**Searching crystals of space group P-6m2 that contain palladium for a crystal with a wanted density of states near the Fermi level**

This search covers 10 crystals of space group P-6m2 that contain palladium and targets a density of states near the Fermi level of 0.346 states/eV per atom within 0.010 states/eV per atom. The density of states near the Fermi level is calculated for each candidate in turn, with PBEsol in GPAW. From earlier calculations, the candidates have the following values of mean nearest-neighbour distance.

```
candidate   mean nearest-neighbour distance (Å)
NiPd2RuGe2                                 2.49
Cu2PdSn                                    2.48
NiPd2IrGe2                                 2.49
CuPd2Bi                                    2.63
In2Ni3Pd                                   2.53
CuPd2Sn                                    2.60
Pd4GePb                                    2.63
TiNiPd2Ge2                                 2.54
AgAu4Pd                                    2.69
Au3Pd                                      2.83
```

Among crystals of space group P-6m2 that contain palladium, a larger mean nearest-neighbour distance has mostly gone with a lower density of states near the Fermi level in earlier results. We use this to pick candidates.

We start with CuPd2Bi, which gives 0.440 states/eV per atom. The value is above the target. The next candidate should have a larger mean nearest-neighbour distance. AgAu4Pd has 2.69 Å, and it gives 0.340 states/eV per atom. That matches the target of 0.346 states/eV per atom, so this is the crystal sought.